The question addressed here is which pressure gives LiCoO2 (R-3m) a band gap of 1.26 eV, to within 0.01 eV. Runs are carried out with PBE in CP2K 2026.2. Structural relaxation was carried out separately, with PBEsol, before the present calculations were run. Only the settings 0, 5, 10 and 15 GPa are available for these runs.

At 0 GPa, the starting point, the result is 1.14 eV.

The first run was made at one end of the range of settings, and its value came out too low. Only settings on one side of it therefore remain, so 5 GPa was run next, giving 1.19 eV.

On a linear estimate from the two most recent runs, the target lies near 12.0 GPa. A run at 10 GPa, the nearest available setting, gives 1.23 eV.

Fitting a straight line to the last two results puts the target at roughly 13.8 GPa. The closest setting that can be used is 15 GPa, and it gives 1.26 eV.

The result is within tolerance, which concludes the search.